### Matching a given mean nearest-neighbour distance among crystals of four elements

The aim is to find which of 12 crystals of four elements has a mean nearest-neighbour distance of 2.5428 Å, within 0.0200 Å. The mean nearest-neighbour distance is calculated for one candidate at a time with r2SCAN in GPAW. For each candidate, the mean atomic mass is known in advance. The values are:

| candidate | structure | mean atomic mass (u) |
|---|---|---|
| TiAlRhRu | P4mm | 69.71 |
| In2Co6CN | Fm-3m | 60.93 |
| TaNb5Al4Mo6 | C2 | 83.07 |
| MgSnSeS | Pmm2 | 63.51 |
| SiGeSn2Te8 | Pmmm | 113.24 |
| VMoSi2Ge2 | F222 | 58.05 |
| Nb5MoAs3C3 | P3m1 | 68.44 |
| PtPb3TeSe3 | P4/mmm | 147.65 |
| InCdSbS | R3m | 95.26 |
| CsZn4Bi2As | P4/mmm | 110.91 |
| TiNiSi2Ge2 | C2 | 51.33 |
| GaCuSeS | P4/mmm | 61.08 |

Earlier results for crystals of four elements show that a higher mean atomic mass mostly goes with a larger mean nearest-neighbour distance. This tendency guided the choice of candidates.

The first calculation, for MgSnSeS, yields a mean nearest-neighbour distance of 2.6654 Å.

To lower the result, a candidate with a lower mean atomic mass is selected: TiNiSi2Ge2 (51.33 u), giving 2.5534 Å.

This crystal is therefore the one sought.